The question is which of 11 oxygen vacancies has a defect formation energy of 5.94 eV, within 0.20 eV. The defect formation energy is calculated with PBEsol in GPAW 26.7.0, one candidate at a time.

The outward shift of the neighbours of each candidate is known from earlier calculations. The values are listed below.

```
candidate  crystal structure                                               defect  mean outward shift of neighbours (Å)
SrWO4                 I4_1/a                          O vacancy, cell of 23 atoms                                   0.0
Al2O3                    R3m            O vacancy (site 1 of 3), cell of 34 atoms                                  −0.1
GeSn3O8                 Pmmm            O vacancy (site 1 of 4), cell of 23 atoms                                   0.0
SnSiO4                  Cmmm            O vacancy (4-fold site), cell of 23 atoms                                  −0.2
SiO2                      P1            O vacancy (site 6 of 8), cell of 23 atoms                                  −0.2
TiSi2GeO8               Immm  O vacancy (next to 2 Si and 1 Ti), cell of 35 atoms                                   0.2
Si3GeO8                   C2            O vacancy (site 1 of 4), cell of 23 atoms                                  −0.3
GeSnO4                Pmn2_1           O vacancy (next to 3 Ge), cell of 23 atoms                                   0.0
ZrHf2TiO8              P-42m            O vacancy (3-fold site), cell of 23 atoms                                   0.0
YNbO4                   P2_1            O vacancy (site 1 of 4), cell of 23 atoms                                   0.0
NbInSi2O8              I-4m2            O vacancy (3-fold site), cell of 35 atoms                                  −0.2
```

Among oxygen vacancies, a larger outward shift of the neighbours mostly goes with a higher defect formation energy. Earlier results show this. The search uses it as a guide. The search starts with the O vacancy in GeSnO4. The calculated defect formation energy is 4.54 eV. The last result is too low. A crystal with a larger outward shift of the neighbours is next. This is the O vacancy in TiSi2GeO8, with an outward shift of the neighbours of 0.2 Å. It gives 5.90 eV. This crystal is the one sought. The search ends after two runs.